Finding the biaxial strain in the (001) plane that gives SiGe (Imm2) a chosen mean nearest-neighbour distance

The biaxial strain in the (001) plane is adjusted until the mean nearest-neighbour distance of SiGe (Imm2) lies within 0.001 Å of 2.385 Å. Each run uses PET-OMat-S as implemented in UPET 0.3.1. The available runs cover the settings -1.5, -1, -0.5 and 0 %. No other setting can be run.

The initial setting is 0 %. It gives 2.398 Å.

It is known that stretching a crystal usually moves its atoms apart. With the current value too high, this fixes the side on which the next setting lies. The run at −1 % gave 2.385 Å.

With this result, the target of 2.385 Å is met within the tolerance. The search is complete.